For W (bcc), which pressure gives a volume per atom of 15.88 Å³, within 0.04 Å³? Each run is a PBE+rVV10L calculation in VASP. The calculations can be done at 0, 4, 8, 12 and 16 GPa and at no other setting.

The first run is at 8 GPa. It gives 15.67 Å³.
Because pressure lowers the volume per atom and the current value is too low, the next setting to try is 4 GPa. This yields 15.86 Å³.
This lies within the tolerance. The search ends.